## Mean nearest-neighbour distance of TiC (rock salt) as a function of thickness of a film with (110) faces

A series of PBE calculations with VASP was used to identify the thickness of a film with (110) faces at which the mean nearest-neighbour distance of TiC (rock salt) comes to 2.1275 Å, within 0.0050 Å. Calculations are available only at the following settings: 6.1, 9.2, 12.3 and 15.3 Å.

The search started at 9.2 Å with a result of 2.0847 Å.

The value falls short of the target. To establish the direction of change, a second calculation was performed at 15.3 Å, yielding 2.1257 Å. This agrees with the target of 2.1275 Å within the tolerance, and the search ends after two runs.